This record follows a search through 10 crystals that contain silicon for a band gap of 6.606 eV, within 0.200 eV. Each candidate is calculated in turn with r2SCAN+D3(BJ), using VASP. The atomic positions and cell shapes were taken from a prior relaxation with PBE. The table below gives the mean atomic mass of every candidate, which is known beforehand.

| candidate | mean atomic mass (u) |
|---|---|
| Cd2SiSnO6 (R3) | 47 |
| SiO2 (P4_12_12) | 20 |
| Ca2SiCO6 (R32) | 22 |
| SiO2 (I4_1/amd) | 20 |
| Si3N4 (P6_3/m) | 20 |
| MgSiO3 (Pnma) | 20 |
| Si3GeO8 (P2/m) | 24 |
| ZnSiSbP (Pmm2) | 62 |
| Si2GeSn3O12 (P1) | 38 |
| ZnAg2SiSe4 (P1) | 78 |

The choice is guided by what earlier results show for crystals that contain silicon: where the mean atomic mass is higher, the band gap is mostly smaller.

1. We start with Si3GeO8. Its band gap is 4.165 eV.
2. The value lies below the target. The next candidate, SiO2 (I4_1/amd), has a lower mean atomic mass of 20 u and yields 6.662 eV.

That matches the target of 6.606 eV, so this crystal is the one sought.